The aim of this numerical experiment is to find the strain along [0001] under uniaxial stress at which the mean nearest-neighbour distance of CoIr2Ru2 (R3m) reaches 2.625 Å, within 0.002 Å, using PBEsol calculations in VASP. Within the present set of calculations, the setting can take only the values 0, +1.5, +3 and +4.5 %, and values in between are not accessible.

Starting at 0 %, we obtain 2.597 Å. As the current result is too low and stretching a crystal usually moves its atoms apart, the search continues on the side this indicates, with +1.5 %. That run gives 2.612 Å. Drawing a straight line through the two most recent results, we estimate that the target is reached near +2.8 %. We therefore run at +3 %, the closest available setting, and obtain 2.626 Å. This lies within the tolerance around the target of 2.625 Å, so the search ends here after three runs.

For reference, all runs are summarized below in the order in which they were made.

```
strain (%)  mean nearest-neighbour distance (Å)
0                                         2.597
1.5                                       2.612
3                                         2.626
```